At which biaxial strain in the (001) plane does the density of ZnCd2Se3 (I-4m2) reach 5.21 g/cm³, within 0.01 g/cm³? You answer this with PBE calculations in VASP 6.6.1. For this task, you pick your runs from 0, +1, +2 and +3 % and from nothing else.

Run one uses 0 % and returns 5.28 g/cm³. The current value is too high. From physics we know that stretching a crystal usually lowers its density, so +1 % is the sensible next choice. It yields 5.24 g/cm³. A straight line through the last two runs reaches the target at about +1.8 %. The nearest available setting is +2 %, which gives 5.21 g/cm³. This lies within the tolerance, so the search stops.